# Which of the crystals of space group R-3m reaches a target density of states near the Fermi level

To identify which of 12 crystals of space group R-3m has a density of states near the Fermi level of 0.252 states/eV per atom within 0.010 states/eV per atom, we calculate the candidates one at a time with r2SCAN+D3(BJ) in VASP. The structures come from a prior relaxation with PBEsol. The following table gives the mean atomic mass of each candidate, available before the search.

<table>
<tr><th>candidate</th><th>mean atomic mass (u)</th></tr>
<tr><td>NaSn2As2</td><td>82</td></tr>
<tr><td>AlIn</td><td>71</td></tr>
<tr><td>BaAg2Pb</td><td>140</td></tr>
<tr><td>BaGaAg2</td><td>106</td></tr>
<tr><td>B2PN</td><td>17</td></tr>
<tr><td>Sr2N</td><td>63</td></tr>
<tr><td>AlHgO2</td><td>65</td></tr>
<tr><td>AlAg</td><td>67</td></tr>
<tr><td>AlInO2</td><td>43</td></tr>
<tr><td>In2PN</td><td>69</td></tr>
<tr><td>Ga2PN</td><td>46</td></tr>
<tr><td>Ba2N</td><td>96</td></tr>
</table>

Earlier results for crystals of space group R-3m show that those with a higher mean atomic mass mostly have a higher density of states near the Fermi level, and this trend guides the choice among the candidates.

A first calculation for AlHgO2 gives 0.348 states/eV per atom. Since the result is too high, the next candidate has a lower mean atomic mass. For AlInO2 (43 u), we obtain 0.099 states/eV per atom. The straight line through the last two results meets the target at a mean atomic mass of about 57 u, so Sr2N, with 63 u, comes next. It gives 0.288 states/eV per atom. The value exceeds the target, and we choose Ga2PN, whose mean atomic mass is lower at 46 u. It gives 0.247 states/eV per atom. With 0.247 states/eV per atom, Ga2PN satisfies the target of 0.252 states/eV per atom, and the search ends after four runs.